Finding the share of S replaced by Se that gives NbSnS4 (P2/m) a chosen density

The question now is at which share of S replaced by Se the density of NbSnS4 (P2/m) reaches 5.15 g/cm³, to within 0.09 g/cm³. I answer it with PBE+D3(BJ) calculations in VASP. Runs are possible at 0, 25, 50, 75 and 100 %, and at no other settings.

The first run, at 75 %, gives 5.65 g/cm³. The value is too high. With only one run I cannot yet tell in which direction to move, so I make a second run at 25 %, which gives 4.87 g/cm³. Drawing a straight line through the last two results, I expect the target near 43 %. I take the closest available setting, 50 %, and get 5.32 g/cm³. I end the search without a match. Settings 25 % and 50 % bracket 5.15 g/cm³, yet both miss it by more than the tolerance. I report 50 %, the closer one, with 5.32 g/cm³, and note that linear interpolation puts the target near 41 %.

Here I summarise all of the runs above, keeping the order in which I made them.

\begin{tabular}{lr}
\hline
share replaced (\%) & density (g/cm³) \\
\hline
75 & 5.65 \\
25 & 4.87 \\
50 & 5.32 \\
\hline
\end{tabular}